Finding the strain along [100] under uniaxial stress that gives YSc2InN4 (I4/mmm) the wanted maximum zone-centre phonon frequency without LO shift

Calculations with PET-MAD-S 1.6 in UPET were used to determine the strain along [100] under uniaxial stress for which YSc2InN4 (I4/mmm) reaches a maximum zone-centre phonon frequency without LO shift of 541.8 cm⁻¹, within 0.9 cm⁻¹. The available runs are restricted to 0, +0.75, +1.5 and +2.25 %, and intermediate settings were not computed.

We started at +0.75 %, which gives 536.3 cm⁻¹.

As the result is too low and the direction is not yet known, a second run at +2.25 % followed, giving 548.1 cm⁻¹.

From a straight line through the two latest points, the target should lie at about +1.45 %. The closest setting, +1.5 %, gives 542.2 cm⁻¹.

This is within the tolerance, which ends the search after three runs.